Question: at which biaxial strain in the (0001) plane does the band gap of Na3LiS4 (P-3m1) reach 1.997 eV, within 0.010 eV? Answered by calculations with MS2 in GPAW 26.7.0. Structures: relaxed with PBEsol before these calculations. The calculations can be done at -2.4, -1.2, 0, +1.2 and +2.4 % and at no other settings.

Run 1, at -2.4 %, gives 1.870 eV.

The starting setting was the end of the available range, and its value was too low. The search can move in one direction only. Next: -1.2 %, giving 1.941 eV.

A linear estimate gives about -0.3 %. Run at 0 %, nearest possible: 2.002 eV.

That meets the target 1.997 eV within tolerance. Search stopped after three runs.

The table gives every run in order of execution.

| strain (%) | band gap (eV) |
|---|---|
| -2.4 | 1.870 |
| -1.2 | 1.941 |
| 0 | 2.002 |